I am looking for the pressure at which the mean nearest-neighbour distance of LiBS2 (R3m) comes to 1.9433 Å (within 0.0020 Å), using PBE in GPAW 26.7.0. Runs are possible only at 0, 2, 4, 6 and 8 GPa, so the answer has to come from these settings.

My first calculation was at 0 GPa. The result is 1.9757 Å.

The value so far was too high. Since pressure usually brings the atoms closer together, I moved to 2 GPa, on the side this points to, and obtained 1.9639 Å.

Fitting a line to the last two runs puts the target at about 5.5 GPa, so I went to 6 GPa as the nearest setting. It gives 1.9435 Å.

This result lies within the tolerance, and I ended the search at this point.